### The pressure at which Ti6GaSb (P-6m2) reaches a given volume per atom

Search for the pressure that brings the volume per atom of Ti6GaSb (P-6m2) to 16.398 Å³, within 0.060 Å³. The values are calculated with r2SCAN in VASP. Runs can be made only at 0, 2.5, 5, 7.5 and 10 GPa. Settings in between cannot be run.

The search begins at 0 GPa, with a result of 16.968 Å³. Because pressure lowers the volume per atom and the current value is too high, the next setting to try is 5 GPa. This yields 16.369 Å³. That meets the tolerance, and the search stops after two runs. Interpolation between the runs puts exactly 16.398 Å³ at about 4.76 GPa.